The question addressed here is what biaxial strain in the (001) plane gives Al2Cu (I4/mmm) a volume per atom of 14.55 Å³, allowing a deviation of 0.03 Å³. It is answered by calculations with r2SCAN in VASP 6.6.1. Only the following settings can be computed: -1.2, 0, +1.2 and +2.4 %.

Starting at 0 %, the calculation returns 14.18 Å³.

The result up to this point is too low. Given that stretching a crystal usually gives it more volume, the setting +1.2 % is taken next, and it gives 14.37 Å³.

Fitting a straight line to the two most recent points suggests about +2.3 %. The closest setting that can be used is +2.4 %, where the result is 14.56 Å³.

The tolerance is satisfied with this run, which concludes the search after three runs.